### AlIn3O6 (R3): finding the share of In replaced by Ga that gives the wanted formation energy

We calculate the formation energy of AlIn3O6 (R3) with PBE in SIESTA at several values of the share of In replaced by Ga, and stop when it reaches -2.10 eV/atom within 0.01 eV/atom. We restrict the search to 0, 33.3, 66.7 and 100 %, since the setup allows runs at these settings only.

At 66.7 %, the first calculation yields -2.00 eV/atom. Since the value is too high and one point gives no direction, we make a second run at 100 %. It yields -2.10 eV/atom. The result matches -2.10 eV/atom within the tolerance, and the search stops after two runs.